The transverse speed of sound of KMgSb (P4/nmm) is to be brought to 2.06 km/s, within 0.05 km/s, by choosing the share of Sb replaced by P. PET-OMAD-S calculations in UPET 0.3.1 are used. The possible settings are 0, 25, 50, 75 and 100 %. Values between them were not calculated.

At 100 %, the first result is 3.08 km/s. A result that is too high at an extreme setting leaves settings on one side only. The search therefore continued with 50 %. This run gave 2.43 km/s. By a linear estimate, the target lies at about 22 %. The run is made at 25 %, the nearest possible setting. It yields 2.21 km/s. A straight line through the last two runs reaches the target at about 8 %. The nearest available setting is 0 %. It gives 2.09 km/s. The value is within the tolerance of the target, so the search stopped.